**Locating the share of Sn replaced by Ti at which SnO2 (rutile) attains a given lattice parameter c**

Calculations with HSE12s in the unnamed code are used to locate the share of Sn replaced by Ti at which the lattice parameter c of SnO2 (rutile) reaches 2.9959 Å to within 0.0100 Å. Runs are limited to 0, 25, 50, 75 and 100 %, and no intermediate settings are available.

We begin at 50 %, which gives 3.0648 Å. Because this is above the target and one run cannot show the trend, a second run at 25 % is needed. It yields 3.1177 Å. A linear estimate from the last two results places the target near 83 %. We therefore run at 75 %, the closest available setting, and obtain 2.9980 Å. With this, the target of 2.9959 Å is met within the tolerance, and the search stops here.

For reference, every run discussed so far is summarised below, in the order in which it was made.

```
share replaced (%),c (Å)
50,3.0648
25,3.1177
75,2.9980
```